Biaxial strain in the (001) plane as a means of setting the in-plane stress of Al6PtIr2 (Pmmm)

For Al6PtIr2 (Pmmm), the biaxial strain in the (001) plane is sought that yields an in-plane stress of 2.4 GPa, with a tolerance of 0.3 GPa. Answers are obtained from PET-OMAD-S calculations carried out with UPET 0.3.1. In the present work, only the settings -1, -0.5, +0.5 and +1 % were accessible to calculation.

At -1 %, the first result is -3.8 GPa.

The value obtained so far is too low. Since more stretching needs more tensile stress, the next run used -0.5 %, which gave -1.8 GPa.

From a linear estimate through the last two points, the target is expected near +0.55 %. We therefore run at +0.5 %, the closest available setting, and obtain 1.7 GPa.

The result approached the target without attaining it, and the next setting, +1 %, lies further on. It returns 3.3 GPa.

Although +0.5 % and +1 % are neighbouring settings whose results enclose the target of 2.4 GPa, both remain outside the tolerance. The search therefore ends without a match. The closest result, 1.7 GPa, belongs to +0.5 %, and interpolation suggests that the target would be reached at about +0.72 %.